There are 10 crystals that contain arsenic to choose from. We want one with a band gap of 1.0 eV, give or take 0.1 eV. We calculate one candidate at a time with r2SCAN in GPAW. The table below lists the formation energy of each candidate. These values come from earlier calculations.

| candidate | structure | formation energy (eV/atom) |
|---|---|---|
| AlGaInAs3 | Cm | −0.4893 |
| Al3GaIn2Sb2As4 | Cm | −0.4108 |
| Zn4As2Se | P-6m2 | −0.2893 |
| Al2GaIn2Sb3As2 | Pm | −0.3207 |
| Al3AsP2 | Imm2 | −0.7118 |
| In2AsP | Pmn2_1 | −0.3878 |
| VMoGe3As | Cm | −0.1229 |
| CsRbAl2As2O7 | Imm2 | −2.2807 |
| YScAsTe | Cm | −1.6412 |
| Al2AsP | P-4m2 | −0.6888 |

For crystals that contain arsenic, earlier results show that the formation energy and the band gap mostly move in opposite ways. So a higher formation energy points to a smaller band gap. I chose candidates with this in mind.

The search begins with CsRbAl2As2O7. Its band gap is 4.1 eV. The result is above the target. The next candidate should have a higher formation energy. We choose Al2AsP, at −0.6888 eV/atom. It gives 1.6 eV. A linear estimate from the last two results gives a formation energy of about −0.3067 eV/atom. Al2GaIn2Sb3As2 is the closest of the remaining candidates, with −0.3207 eV/atom. It gives 0.2 eV. Fitting a straight line to the last two results, we expect the target at a formation energy of about −0.5310 eV/atom. The best match left is AlGaInAs3, with −0.4893 eV/atom. This gives 1.1 eV. The value is close enough to 1.0 eV. This crystal is the answer.